## Finding the share of Co replaced by Ir that gives YCo5 (P6/mmm) a chosen lattice parameter a

Here we search for the share of Co replaced by Ir that gives YCo5 (P6/mmm) a lattice parameter a of 4.992 Å, to within 0.020 Å. The calculations are done with PBEsol, using VASP. Before we look for an answer, keep in mind that calculations can only be run at a fixed set of settings, namely 0, 40, 80 and 100 %.

As a starting point we choose 0 %, and the calculation gives 4.828 Å. With 80 %, the next run gives 5.075 Å. We chose this setting because the first run, made at one end of the range, gave a value that was too low, which leaves only the settings on one side. If we draw a straight line through the last two results, it meets the target at roughly 53 %. We take the closest available setting, 40 %, and get 4.988 Å. This is close enough to the target of 4.992 Å, so the search ends after three runs.